Which of 8 crystals of space group P-3m1 has a band gap of 1.512 eV, within 0.040 eV? We answer this by calculating the band gap with PBEsol in Quantum ESPRESSO 7.5, one candidate after the other. We did not relax the structures with the same method: that step was done with rev-vdW-DF2. The following table gives the known mean atomic mass of each candidate.

\begin{tabular}{lr}
\hline
candidate & mean atomic mass (u) \\
\hline
GeSb4Se4 & 97 \\
GeSb4Te4 & 119 \\
CdH2O2 & 29 \\
Ga2Cd2O5 & 49 \\
GeSb4S4 & 76 \\
Sc2Ge2O5 & 35 \\
Sc2Ge2Se5 & 70 \\
Sc2Ge2S5 & 44 \\
\hline
\end{tabular}

Among crystals of space group P-3m1, a higher mean atomic mass has mostly gone with a smaller band gap in earlier results, and the search uses this to choose the next candidate. The search begins with Sc2Ge2S5, whose band gap is 0.852 eV. Too low, so we choose a lower mean atomic mass. The next candidate is CdH2O2 (29 u), which gives 1.522 eV. That settles it after two runs: this crystal is the one we were looking for.